Calculations with HSE06@PBE in GPAW 26.7.0 serve to establish the number of layers at which GaSe (P-6m2) attains an electron affinity of 3.603 eV, within 0.010 eV. The calculations used structures previously relaxed with PBE+D3(BJ). The available runs are restricted to the settings 1, 2, 3 and 4 layers.

Starting at 3 layers, the calculation returns 3.706 eV. The value is too high, but one run alone does not indicate the direction of change, so a second run follows at 4 layers, giving 3.728 eV. The last step led away from the target, so the search turns to the other side, at 2 layers, which yields 3.599 eV. This meets the target within the tolerance, and the search is concluded.